**Search over share of In replaced by Ga for a target Young's modulus of ScInN2 (P3m1)**

Runs with PBE in the unnamed plane-wave code were carried out on ScInN2 (P3m1) to find the share of In replaced by Ga that gives a Young's modulus of 155.7 GPa, within 1.0 GPa. Runs are possible at 0, 33.3, 66.7 and 100 % and at no other settings.

A first run was made at 66.7 %, giving 148.6 GPa. A second run at 0 % was needed, because the value was too low and one run alone gives no direction. It yielded 128.7 GPa. A linear estimate from the last two runs places the target near 90 %. The closest available setting is 100 %, where 155.8 GPa was obtained. As the target is reached within the tolerance, the search is stopped. Three runs were made in all.

For reference, the runs are tabulated below in the sequence in which they were performed.

| share replaced (%) | Young's modulus (GPa) |
|---|---|
| 66.7 | 148.6 |
| 0 | 128.7 |
| 100 | 155.8 |